The question was which of 10 crystals that contain indium had an elastic constant C12 of 137.95 GPa, within 4.00 GPa. It was answered by SevenNet-l3i5 calculations in SevenNet 0.13.0, one candidate after another.

Values of the formation energy were available from earlier calculations for all candidates. They are collected in the table below.

<table>
<tr><th>candidate</th><th>formation energy (eV/atom)</th></tr>
<tr><td>In5CuSe8 (F-43m)</td><td>-0.47</td></tr>
<tr><td>ScInO3 (R32)</td><td>-2.53</td></tr>
<tr><td>GaIn2Sb3 (P3m1)</td><td>-0.11</td></tr>
<tr><td>La2In8Co (P4/mmm)</td><td>-0.38</td></tr>
<tr><td>Ga2In3AsP4 (R3m)</td><td>-0.28</td></tr>
<tr><td>In4P3N (P-43m)</td><td>-0.06</td></tr>
<tr><td>GaInCd2O5 (P6_3/mmc)</td><td>-1.37</td></tr>
<tr><td>In2CdGeO6 (R3)</td><td>-1.48</td></tr>
<tr><td>LuAlIn2O6 (R3)</td><td>-2.40</td></tr>
<tr><td>Ga2InAs2N (P3m1)</td><td>0.00</td></tr>
</table>

Candidates were chosen using a trend seen in earlier results for crystals that contain indium, where a higher formation energy mostly came with a lower elastic constant C12. The first candidate was In4P3N, with an elastic constant C12 of 47.41 GPa. The value fell short of the target, so the search moved to a lower formation energy, taking In2CdGeO6 (-1.48 eV/atom). It gave 139.36 GPa. The search ended here, since this crystal was the one being looked for.